At which biaxial strain in the (001) plane does the minimum direct gap of CsClO4 (F-43m) come to 5.328 eV, within 0.005 eV? Calculations with PBE in Quantum ESPRESSO answer this. Runs are available only at the following settings: 0, +0.8, +1.6 and +2.4 %.

The first run, at 0 %, gives 5.394 eV. A first run at the edge of the range gave too high a value. There is nothing further out to try, so the search moves inward to +0.8 %, which yields 5.361 eV.

A linear estimate based on the last two runs suggests +1.60 %. Since +1.6 % is the nearest setting available, that is where the next run goes. It gives 5.330 eV. That falls within the tolerance, which completes the search in three runs.

The following table gathers every run described so far, listed in the order they were done.

```
strain (%),minimum direct gap (eV)
0,5.394
0.8,5.361
1.6,5.330
```